Which of 9 crystals of three elements has a band gap of 3.5 eV, within 0.1 eV? The band gap is calculated with PBE0@PBE in GPAW, one candidate at a time. The structures used here had been relaxed beforehand with a different method, r2SCAN.

Here is the mean atomic mass of every candidate, which is known beforehand.

| candidate | structure | mean atomic mass (u) |
|---|---|---|
| SrMgSe2 | P4/mmm | 67.47 |
| ZrSiO4 | Pmma | 30.55 |
| SrSnO3 | cubic perovskite | 50.87 |
| GaInP2 | R3m | 61.62 |
| Zn3BeS4 | P3m1 | 41.67 |
| KInS2 | R-3m | 54.51 |
| BaCd2P2 | P-3m1 | 84.82 |
| Cd5Te4Se | I-4 | 115.14 |
| SnSiO4 | Pmma | 35.13 |

Among crystals of three elements, a higher mean atomic mass has mostly gone with a smaller band gap in earlier results. That is used here to pick candidates. First up is SrSnO3, which gives 3.9 eV. The result is above the target. Moving to a higher mean atomic mass, we try KInS2 (54.51 u), which gives 3.5 eV. That is a match, which ends the search after two runs.